Calculations with PBEsol in VASP are used to search 14 crystals that contain cobalt for a density of 10.7 g/cm³, within 0.2 g/cm³. One candidate is calculated at a time. Known values of the mean atomic mass for the candidates are as follows.

| candidate | structure | mean atomic mass (u) |
|---|---|---|
| Fe2Co | R32 | 56.9 |
| MnCo2Ni | P4/mmm | 57.9 |
| Co2NiAg | Pmm2 | 71.1 |
| VGaCo2 | Pm-3m | 59.6 |
| CoAg3 | Imm2 | 95.6 |
| FeCoNi3Pd3 | P4mm | 76.3 |
| CoPd | P4/mmm | 82.7 |
| Fe3Co | Fm-3m | 56.6 |
| Fe7Co4Ni3 | P4mm | 57.3 |
| Fe2CoPt | I4/mmm | 91.4 |
| InCo6BiN2 | P4/mmm | 70.5 |
| CoNiMoSi6 | I4mm | 42.5 |
| NbCo2Ag | Heusler | 79.7 |
| Co4PdPt5 | P4/m | 131.8 |

Previous results for crystals that contain cobalt suggest that a higher mean atomic mass is mostly accompanied by a higher density. The next candidate is chosen on this basis.

The first candidate is Fe3Co, whose density comes out as 8.6 g/cm³. The result lies below the target, so FeCoNi3Pd3 is taken next because of its higher mean atomic mass of 76.3 u. It gives 10.4 g/cm³. Using a linear estimate from the last two results, the target corresponds to a mean atomic mass of about 79.6 u. NbCo2Ag is closest with 79.7 u, and its calculation yields 10.0 g/cm³. The value for NbCo2Ag departs from the target in the direction opposite to that expected. Factors other than the mean atomic mass are therefore involved. The search is continued. To raise the result, the next crystal has a higher mean atomic mass: CoPd, at 82.7 u. Its calculation gives 10.8 g/cm³. The search is therefore complete, with this crystal as the result after four runs.